The task is to find which of 11 crystals of space group Pmma has an effective electron mass of 0.50 mₑ, within 0.03 mₑ. For this, the effective electron mass of one candidate after another is calculated with PBE, using VASP.

From earlier calculations, the band gap is already available for every candidate. These values are shown below.

| candidate | band gap (eV) |
|---|---|
| ZnCdSnO4 | 0.38 |
| LuYAl2O6 | 4.51 |
| GaInCu2O4 | 0.35 |
| LaTiNO2 | 0.85 |
| SiGeO4 | 3.79 |
| CuHgSBr | 0.45 |
| KCaIBr2 | 3.34 |
| LaZrNO2 | 1.42 |
| Sc2TaNbO8 | 2.18 |
| LaLuAl2O6 | 4.25 |
| LuScAl2O6 | 3.73 |

Among crystals of space group Pmma, a larger band gap has mostly been found together with a larger effective electron mass in earlier results. The search is guided by this rule.

1. First, LaZrNO2 is calculated, and a value of 0.55 mₑ is found.
2. This result is too high, so a crystal with a smaller band gap is chosen next: LaTiNO2, whose band gap is 0.85 eV. It gives 0.49 mₑ.

The target, 0.50 mₑ, is met within the tolerance, so the search ends with this crystal after two runs.